## Setting the density of ScGaO3 (P6_3/mmc) by means of biaxial strain in the (11-20) plane

At which biaxial strain in the (11-20) plane does the density of ScGaO3 (P6_3/mmc) come to 4.901 g/cm³, within 0.010 g/cm³? The search answers this with r2SCAN calculations in VASP 6.6.1. Calculations are available only at -2.4, -1.2, 0, +1.2 and +2.4 %.

The search starts at 0 %. The result is 4.874 g/cm³. A result that is too low calls for a change of setting. The change is chosen because stretching a crystal usually lowers its density. −2.4 % is taken next. It yields 4.989 g/cm³. The runs at −2.4 % and 0 % lie on either side of the target. A run at −1.2 % follows. Its result is 4.934 g/cm³. The search ends without a match. The results for the adjacent settings −1.2 % and 0 % bracket the target of 4.901 g/cm³. Both miss the tolerance. The nearer result is 4.874 g/cm³, from 0 %. A straight line between them crosses the target at about −0.5 %.

The table below lists all runs described above, in the order in which they were made.

```
strain (%)  density (g/cm³)
0                     4.874
−2.4                  4.989
−1.2                  4.934
```